**Finding a match for a given maximum gap near the Fermi level in point defects in crystals that contain gallium**

Which of these 9 point defects in crystals that contain gallium has a maximum gap near the Fermi level of 0.47 eV, within 0.03 eV? We calculate the maximum gap near the Fermi level one candidate at a time, using r2SCAN in the unnamed code.

Earlier calculations give the distance to the site's neighbours of each candidate:

```json
[
  {"candidate": "AlGaCu2S4", "crystal structure": "I-42m", "defect": "As-doped, cell of 32 atoms", "mean distance to neighbours (Å)": 2.36},
  {"candidate": "GaN", "crystal structure": "wurtzite", "defect": "Ni-doped, cell of 36 atoms", "mean distance to neighbours (Å)": 1.94},
  {"candidate": "GaCd2AgTe4", "crystal structure": "I-42m", "defect": "Al-doped, cell of 32 atoms", "mean distance to neighbours (Å)": 2.64},
  {"candidate": "Ga3Sb2P", "crystal structure": "Imm2", "defect": "11.1% Te", "mean distance to neighbours (Å)": 2.71},
  {"candidate": "GaP", "crystal structure": "zinc blende", "defect": "12.5% Bi", "mean distance to neighbours (Å)": 2.57},
  {"candidate": "Ga3AsP2", "crystal structure": "Cm", "defect": "Se-doped, cell of 36 atoms", "mean distance to neighbours (Å)": 2.54},
  {"candidate": "AlGaBAs3", "crystal structure": "P3m1", "defect": "Zn-doped, cell of 54 atoms", "mean distance to neighbours (Å)": 2.38},
  {"candidate": "Al2Ga4P5N", "crystal structure": "C2", "defect": "Si-doped, cell of 36 atoms", "mean distance to neighbours (Å)": 1.83},
  {"candidate": "Ga3InCu4O8", "crystal structure": "P2/m", "defect": "Al-doped, cell of 32 atoms", "mean distance to neighbours (Å)": 1.96}
]
```

For point defects in crystals that contain gallium, earlier results show a trend: those with a larger distance to the site's neighbours mostly have a smaller maximum gap near the Fermi level. The search uses this.

The first run is on Si-doped Al2Ga4P5N. It gives 1.19 eV. The result is above target. We move to a larger distance to the site's neighbours and pick Se-doped Ga3AsP2 (2.54 Å). Result: 1.64 eV. The run on Se-doped Ga3AsP2 did not follow the distance to the site's neighbours trend. The result moved away from the target. The search goes on. Being too high, this calls for a candidate with a distance to the site's neighbours that is larger. Ga3Sb2P with 11.1% Te, at 2.71 Å, gives 0.49 eV. This crystal fits the target 0.47 eV. The search ends here, after three runs.